Search among 12 films that contain phosphorus for a surface energy of 0.39 J/m², tolerance 0.02 J/m². Each candidate run separately with PBE in VASP 6.6.1.

Earlier calculations give the mean nearest-neighbour distance of each candidate. They are listed below.

```
candidate,crystal structure,film,mean nearest-neighbour distance (Å)
Al2Ga3P5(11-20),R3m,5.8 Å,2.357
SrCa2BiP(110),P4/mmm,9.2 Å,2.928
Ga2In3As2P3(100),Imm2,4.1 Å,2.450
Hg2PBr(11-20),R3m,4.3 Å,2.494
In2AsP(110),I-42d,6.4 Å,2.590
MgGeP2(110),I-42d,4.1 Å,2.298
Ga3AsP2(010),Imm2,5.9 Å,2.388
Al3Ga2As3P2(100),Imm2,6.0 Å,2.400
WP2(100),C2/m,3.7 Å,2.438
In3SbP2(11-20),P3m1,8.7 Å,2.609
Al2In3As4P(11-20),R3m,8.4 Å,2.531
Li2GaPTe(110),P4/mmm,10.2 Å,2.541
```

We pick using a trend seen before in films that contain phosphorus. Those with a larger mean nearest-neighbour distance mostly have a lower surface energy. The trend is not assumed beyond films that contain phosphorus.

1. First calculation, Ga3AsP2(010): 0.77 J/m².
2. Too high. Next comes Al2In3As4P(11-20), whose mean nearest-neighbour distance is larger at 2.531 Å. Its result is 0.47 J/m².
3. From the last two results, a straight line points to a mean nearest-neighbour distance of about 2.569 Å. Ran In2AsP(110) (2.590 Å): 0.55 J/m².
4. Wrong direction with In2AsP(110), despite its mean nearest-neighbour distance. Keep searching. Over target, so larger mean nearest-neighbour distance next. Candidate In3SbP2(11-20), mean nearest-neighbour distance 2.609 Å. Result: 0.39 J/m².

That matches the target of 0.39 J/m². This is the crystal we looked for.